### Selecting from crystals of space group C2/c by density of states near the Fermi level

Among 9 crystals of space group C2/c, one with a density of states near the Fermi level of 1.57 states/eV per atom, within 0.05 states/eV per atom, is sought. The density of states near the Fermi level is obtained with PBEsol in Quantum ESPRESSO, one candidate per run.

Earlier calculations provide the volume per atom of all candidates. They are collected in the table below.

| candidate | volume per atom (Å³) |
|---|---|
| AuPt3 | 15.427 |
| MoP4 | 15.902 |
| Ni2Pd | 11.926 |
| TiSiGe | 14.622 |
| In2CuSn2 | 22.687 |
| HfSiGe | 16.483 |
| NiPd3 | 13.714 |
| MgZn2 | 15.969 |
| CuS | 15.620 |

The candidates are crystals of space group C2/c. For such crystals of space group C2/c, earlier results link a larger volume per atom with a lower density of states near the Fermi level in most cases. The choice relies on this link.

The first candidate is MoP4, with a density of states near the Fermi level of 0.09 states/eV per atom.

To bring the value up, Ni2Pd is calculated next, with a smaller volume per atom of 11.926 Å³. It yields 1.60 states/eV per atom.

This crystal is the one that was looked for, and the search ends here.